Problem: which of 10 crystals of space group P-6 has a maximum zone-centre phonon frequency without LO shift of 601 cm⁻¹, within 10 cm⁻¹? We calculate the maximum zone-centre phonon frequency without LO shift one candidate at a time, with SevenNet-0 in SevenNet.

For each candidate, the bulk modulus is known from earlier work. We list them here.

```
candidate    bulk modulus (GPa)
Ta3Co3SiGe2                 184
TiTaVN3                     263
Co3W3Si2Ge                  251
Zr3Co3SiGe2                 155
TaNbVN3                     257
Ti3Co3SiGe2                 170
Ba2MgS3                      31
Ta5NbC6                     306
Ta2NbN3                     292
MgAuPt4                     182
```

We can use a trend found in earlier results for crystals of space group P-6. In these crystals, the maximum zone-centre phonon frequency without LO shift is mostly higher where the bulk modulus is higher. That guides our choice.

The first candidate is Ta5NbC6. Its maximum zone-centre phonon frequency without LO shift comes out as 746 cm⁻¹. We are above the target. We therefore move to a lower bulk modulus. The candidate Co3W3Si2Ge has 251 GPa and gives 363 cm⁻¹. A straight line through the last two results puts the target at a bulk modulus of about 285 GPa. Of the remaining crystals, Ta2NbN3 comes nearest, with 292 GPa. It gives 603 cm⁻¹. This is within the tolerance. So this crystal is the one we were looking for.